Going through crystals of space group P-3m1 that contain oxygen for one with the wanted elastic constant C13

Which of these 12 crystals of space group P-3m1 that contain oxygen has an elastic constant C13 of 77.79 GPa, give or take 5.00 GPa? We work through them one by one with MACE-MPA-0+D3(BJ) runs in MACE 0.3.16. For a start, here is the formation energy of each candidate from earlier calculations.

| candidate | formation energy (eV/atom) |
|---|---|
| LaYSc2O6 | -3.72 |
| BaSr2ZrTi2O9 | -3.38 |
| Sc2GaInO6 | -2.70 |
| LaScIn2O6 | -2.64 |
| SnSiO4 | -2.00 |
| CsNaSeO4 | -1.52 |
| YScAl2O6 | -3.46 |
| K3TaSb2O9 | -2.17 |
| LuYAl2O6 | -3.51 |
| LaScAl2O6 | -3.33 |
| BaHfAs2O8 | -2.39 |
| LaIn2PO6 | -1.81 |

In earlier results for crystals of space group P-3m1 that contain oxygen, those with a higher formation energy mostly showed a lower elastic constant C13. So we lean on the formation energy when choosing.

BaSr2ZrTi2O9 goes first and gives 104.54 GPa.

The last result is above the target, so the search moves to a higher formation energy. Sc2GaInO6, with -2.70 eV/atom, gives 81.13 GPa.

That settles it: this is the crystal we were looking for.